This section identifies which of 11 crystals that contain zinc has a minimum direct gap of 4.1 eV, within 0.1 eV. We calculated candidates one by one with r2SCAN+D3(BJ) in VASP. Before these calculations, the structures were relaxed with PBEsol. The known mean atomic mass of every candidate is listed below.

| candidate | mean atomic mass (u) |
|---|---|
| MgZnO2 (Cm) | 30.42 |
| ZnAl4CdO8 (Cm) | 29.55 |
| ZnCd5O6 (P-3m1) | 60.29 |
| Zn5TeS4 (I-4m2) | 58.27 |
| ZnCdO2 (P-4m2) | 52.45 |
| Mg2ZnCdO4 (Amm2) | 36.30 |
| Mg3ZnO4 (R-3m) | 25.29 |
| ZnCdSe2 (R3m) | 83.93 |
| MgZnO2 (Pmn2_1) | 30.42 |
| Zn5SeS4 (Cm) | 53.41 |
| Zn3CdO4 (P3m1) | 46.57 |

We guided the choice by a trend seen in earlier results for crystals that contain zinc. Those with a higher mean atomic mass mostly show a smaller minimum direct gap. For Zn5TeS4, the first candidate, the minimum direct gap is 1.8 eV. The result falls short of the target. Mg3ZnO4, with its lower mean atomic mass of 25.29 u, gives 4.1 eV. This is the crystal that was sought.